### Finding the biaxial strain in the (001) plane that gives Co2P (antifluorite) a prescribed volume per atom

The volume per atom of Co2P (antifluorite) is to be brought to 11.13 Å³, with a tolerance of 0.02 Å³, by varying the biaxial strain in the (001) plane. All values are obtained from PBEsol calculations in the unnamed plane-wave code. The settings at which a calculation may be performed are restricted to 0, +0.75, +1.5 and +2.25 %.

A first run is made at +2.25 %, and a value of 11.38 Å³ is obtained. It is known that stretching a crystal usually gives it more volume. With the current value too high, the setting is therefore moved to +1.5 %, and 11.26 Å³ is obtained. A straight line through the last two runs reaches the target at about +0.69 %. The nearest available setting is +0.75 %, which gives 11.14 Å³. Since this lies within the tolerance, no further run is needed.

A summary of all runs is given in the following table, arranged in the order in which they were made.

```
strain (%)	volume per atom (Å³)
2.25	11.38
1.5	11.26
0.75	11.14
```